Search log for YPtSb (half-Heusler): which pressure gives a change in volume per atom of -0.47 %, with a tolerance of 0.06 %? Each point is a PBEsol calculation in VASP. Only 0.5, 1, 1.5 and 2 GPa are available as settings for the runs.

Starting point 2 GPa yields -1.71 %. With the starting run at the edge of the range and its value too low, all remaining candidates lie on one side. Result for 1 GPa: -0.87 %. Drawing a straight line through the two latest results puts the target at about 0.52 GPa, so 0.5 GPa is used as the nearest available setting. Result: -0.44 %. Close enough to -0.47 %. Done after three runs.